Of 12 crystals that contain bismuth, which reaches a band gap of 4.1 eV (tolerance 0.1 eV)? Each candidate is calculated in turn with HSE06@PBE in GPAW. The crystal structures were relaxed beforehand with r2SCAN+D3(BJ). Each candidate's mean atomic mass is already available:

```
candidate	structure	mean atomic mass (u)
BiCl	C2/m	122.22
Bi4S4I3Cl	Pm	115.03
BiSeI	Pnma	138.28
Bi2SeO5	Aem2	72.12
Bi3SbTe6	Pm	151.43
BiSbTe3	C2/m	142.71
BiBr3	C2/m	112.17
Bi3SbTe5S	Cm	141.88
BiSbSe3	Cm	113.53
BiF5	P6_3/mmc	50.66
Bi2BrClO2	P4mm	94.22
BiSeCl	Pnma	107.80
```

The choice of candidate relies on earlier results for crystals that contain bismuth, in which a higher mean atomic mass mostly came with a smaller band gap.

The first candidate, BiSbTe3, gives 0.5 eV.

Being below the target, this result points to a crystal with a lower mean atomic mass. Bi2SeO5, whose mean atomic mass is 72.12 u, gives 4.1 eV.

The target was 4.1 eV, and this crystal meets it. Search stopped after two runs.